At which biaxial strain in the (001) plane does the density of Cd2SeS (P-4m2) reach 5.155 g/cm³, within 0.009 g/cm³? r2SCAN calculations in VASP answer this. The available settings are -3, -1.5, 0, +1.5 and +3 %, and no others.

A first calculation at 0 % yields 5.130 g/cm³.

So far the result is too low, and stretching a crystal usually lowers its density. The search therefore moves to −1.5 % and obtains 5.174 g/cm³. Result: no suitable setting. The target 5.155 g/cm³ falls between the results of the adjacent settings −1.5 % and 0 %, both outside the tolerance. Best is −1.5 %, with 5.174 g/cm³, and a linear estimate gives about −0.9 %.